## Finding the right isotropic strain for the volume per atom of SrO (rock salt)

In this part we want to find the isotropic strain at which the volume per atom of SrO (rock salt) reaches 18.38 Å³, within 0.10 Å³. To answer this we ran calculations with PBE in the unnamed code. Our choice was restricted to the settings we could actually run, which were -2, -1.5, -1, 0, +1, +1.5 and +2 %.

We started at 0 % and got 17.52 Å³.

Since a stretched lattice has more volume per atom and our value was too low, it made sense to try +1.5 % next. That run gave 18.33 Å³. That is within the tolerance, so the search stops here.